**Matching a target volume per atom in Sr2MgTeO6 (P4/mmm) by varying the pressure**

The target is a volume per atom of 12.34 Å³ for Sr2MgTeO6 (P4/mmm), to within 0.03 Å³. Runs with LDA in VASP at different values of the pressure are used to locate it. Only the settings 0, 2, 4 and 6 GPa were available for the runs.

At 0 GPa, the starting point, the result is 12.54 Å³.

Because pressure lowers the volume per atom, a result that is too high tells us which side of the range to try next. We therefore choose 4 GPa and obtain 12.17 Å³.

Based on a linear estimate through the last two runs, the target should lie at about 2.2 GPa. At 2 GPa, the nearest available setting, the result is 12.34 Å³.

With 12.34 Å³ at 2 GPa, the target of 12.34 Å³ is reached within the tolerance after three runs.

The complete set of runs, in order of execution, is given in the table that follows.

```
pressure (GPa),volume per atom (Å³)
0,12.54
4,12.17
2,12.34
```